Effect of share of Br replaced by I on the density of BeBr2 (Ibam)

The aim is the share of Br replaced by I giving BeBr2 (Ibam) a density of 4.0 g/cm³, within 0.1 g/cm³, found by r2SCAN+D3(BJ) calculations in the unnamed plane-wave code. The runs are restricted to 0, 25, 50, 75 and 100 %.

A first calculation at 50 % yields 3.8 g/cm³. The result falls short of the target, and a single run fixes no direction, so a trial at 100 % is made, giving 4.2 g/cm³. By a straight line through the two latest runs, the target lies at about 75 %, so 75 % is next, giving 4.0 g/cm³. With 4.0 g/cm³ at 75 %, the target of 4.0 g/cm³ is met in three runs.